## Picking a crystal by transverse speed of sound among crystals that contain mercury

The goal is to find, among 11 crystals that contain mercury, a crystal whose transverse speed of sound is 1.395 km/s to within 0.020 km/s. The transverse speed of sound was computed with PET-OMAD-S in UPET 0.3.1, candidate by candidate.

The table below lists the mean nearest-neighbour distance of each candidate, as known from earlier calculations.

```
candidate	mean nearest-neighbour distance (Å)
Zn2CdHg3Se3S3 (P31m)	2.440
Cu2HgPbSeS3 (Cm)	2.357
Mg2Hg2Te2SeS (Pmm2)	2.609
Cu2HgSiSe4 (I-42m)	2.375
AlAgHg2Se4 (I-42m)	2.496
ZnHgSiSe2S2 (C2)	2.284
HfCuAgHgS4 (I-4)	2.350
Hg2SeS (Cm)	2.572
BaHg (CsCl type)	3.547
HgCdSe2 (P3m1)	2.641
Zn2Cd3HgSe6 (Cm)	2.523
```

Among crystals that contain mercury, the earlier data show mean nearest-neighbour distance and transverse speed of sound mostly moving in opposite directions: a larger mean nearest-neighbour distance usually means a lower transverse speed of sound. The choice of candidates follows that. The first calculation is for AlAgHg2Se4. It gives 1.542 km/s. That's too high, so next is a crystal with a larger mean nearest-neighbour distance: Mg2Hg2Te2SeS, at 2.609 Å. It gives 1.417 km/s. A straight line through the last two results puts the target at a mean nearest-neighbour distance of about 2.629 Å. Of the candidates left, HgCdSe2 is closest (2.641 Å), and it gives 1.395 km/s. This one meets the target of 1.395 km/s, so the search ends here after three runs.